Finding the biaxial strain in the (0001) plane that gives TaNb5C6 (R32) a chosen density

The biaxial strain in the (0001) plane is varied for TaNb5C6 (R32). The aim is a density of 7.789 g/cm³, with a tolerance of 0.010 g/cm³. UPET computes each run with PET-MAD-S 1.6. We can run the calculation at -1.5, -1, -0.5 and 0 %, and at no other setting.

The search begins at 0 %. This gives 7.574 g/cm³. The value so far is too low. We know that stretching a crystal usually lowers its density. The next setting is therefore -1 %. It gives 7.718 g/cm³.

A linear estimate puts the target at about -1.49 %. The closest setting we can use is -1.5 %. This yields 7.796 g/cm³. The target of 7.789 g/cm³ is met within the tolerance. The search stops here.